Search over biaxial strain in the (0001) plane for a chosen volume per atom of BaSr2Ti3O9 (P-3m1)

Question: at which biaxial strain in the (0001) plane does the volume per atom of BaSr2Ti3O9 (P-3m1) reach 12.672 Å³, within 0.020 Å³? I answer it with r2SCAN calculations in VASP 6.6.1. Runs are possible at 0, +0.75, +1.5 and +2.25 % only, so I have to work with those points.

First run at +1.5 %: 12.524 Å³. Stretching a crystal usually gives it more volume. With the current value too low, that points me to +2.25 %, and the run there gives 12.659 Å³. That is within the tolerance, so I stop here after two runs.